Target: a density of 6.75 g/cm³ ± 0.01 g/cm³ for TaAlO4 (I-4m2). The setting varied is biaxial strain in the (001) plane, and each run is an r2SCAN calculation in VASP. The available settings are limited to -3, -2, -1 and 0 %.

At 0 %, the starting point, the result is 6.58 g/cm³. It is known that stretching a crystal usually lowers its density. As the value at this point was too low, -1 % was chosen next and returned 6.64 g/cm³.

On a straight-line estimate the target falls at about -2.8 %, so the next run is at the nearest setting, -3 %. It gives 6.75 g/cm³. The result falls within the tolerance, which completes the search.